Which of 13 crystals that contain vanadium has a maximum atomic spin moment of 1.128 μB, to within 0.030 μB? To answer this, the maximum atomic spin moment is calculated for individual candidates in turn, using PBE+D3(BJ) in GPAW.

Values of the mean nearest-neighbour distance from earlier calculations are available for all candidates and are tabulated below.

```
candidate          mean nearest-neighbour distance (Å)
VInTe3 (P3m1)                                   2.7683
VTeSe (P-6m2)                                   2.5832
VPt3Se8 (P-3m1)                                 2.5161
VSn2S6 (P-3m1)                                  2.5085
V2Re2TeS7 (P3m1)                                2.3936
TiV3Se4S4 (P-6m2)                               2.4226
Nb3VSe4S4 (P3m1)                                2.4904
HfVCl8 (P2)                                     2.3138
VWS4 (P-3m1)                                    2.3761
V2Mo2SeS7 (P3m1)                                2.3824
Hf2VS6 (C2/m)                                   2.4541
NbVSe2S2 (P3m1)                                 2.4513
TaVTe4 (P2/m)                                   2.7185
```

Within crystals that contain vanadium, earlier results show a larger maximum atomic spin moment for most of those with a larger mean nearest-neighbour distance. This serves as a guide in choosing among the candidates. The initial candidate is Hf2VS6, which gives 0.981 μB. Since the result falls short of the target, the next candidate should have a larger mean nearest-neighbour distance. This is VSn2S6 (2.5085 Å), which gives 1.147 μB. This is the crystal in question, and no further candidates are examined.